This page records a search for the biaxial strain in the (010) plane that brings the band gap of HfSnO4 (P2_1/m) to 2.68 eV (tolerance 0.01 eV), using vdW-DF-cx as implemented in SIESTA. The geometries were taken from an earlier relaxation performed with PBEsol. Only the following settings can be computed: -1, -0.5, 0, +0.5 and +1 %.

Starting at −0.5 %, the calculation returns 2.73 eV. A second run at −1 % is needed to find the direction, since the value so far is too high. It returns 2.77 eV. Fitting a straight line to the two most recent points suggests about +0.12 %. The closest setting that can be used is 0 %, where the result is 2.68 eV. This value meets the target within the tolerance, and the search is therefore complete.

The runs described above are listed below in the order in which they were carried out.

```
strain (%)	band gap (eV)
-0.5	2.73
-1	2.77
0	2.68
```